For HfTiAl4O10 (Amm2), the strain normal to the plane depends on the biaxial strain in the (001) plane. This search finds the biaxial strain in the (001) plane that gives a strain normal to the plane of -0.67 %, within 0.20 %. The calculations are done with MACE-MPA-0+D3(BJ) in MACE. Only the settings -2.4, -1.2, +1.2 and +2.4 % are available for runs.

At +2.4 %, the first run gives -1.54 %. The value so far is too low. Since a crystal that is stretched in a plane usually gets thinner across it, the next setting is taken from the side this points to. That setting is +1.2 %. It gives -0.80 %. This meets the tolerance. The workflow ends the search.